# Searching crystals that contain indium for a chosen volume per atom

Among 11 crystals that contain indium, we look for a volume per atom of 10.817 Å³, within 0.800 Å³. Calculations with revPBE in GPAW handle one candidate at a time. Each candidate comes with a known mean atomic mass:

\begin{tabular}{lrr}
\hline
candidate & structure & mean atomic mass (u) \\
\hline
In3SbAsP & Imm2 & 95.35 \\
Al3InN4 & Cmmm & 31.47 \\
InP & zinc blende & 72.90 \\
InAlN2 & R-3m & 42.45 \\
GaIn3N4 & Pm & 58.78 \\
InF3 & ReO3 type & 42.95 \\
ScInO3 & R3c & 41.55 \\
GaInSbAs & R3m & 95.31 \\
ZnIn2S4 & spinel & 60.47 \\
LiInTe2 & P-4m2 & 94.24 \\
ScAl2InO6 & R3 & 30.97 \\
\hline
\end{tabular}

Among crystals that contain indium, a higher mean atomic mass usually goes with a larger volume per atom. The search uses this as a guide.

We start with InP. The calculation gives 26.892 Å³. That is too high, so the next candidate should have a lower mean atomic mass. The choice is ScAl2InO6, whose mean atomic mass is 30.97 u. It gives 10.526 Å³. That result is close enough to the target of 10.817 Å³. The search ends with this crystal.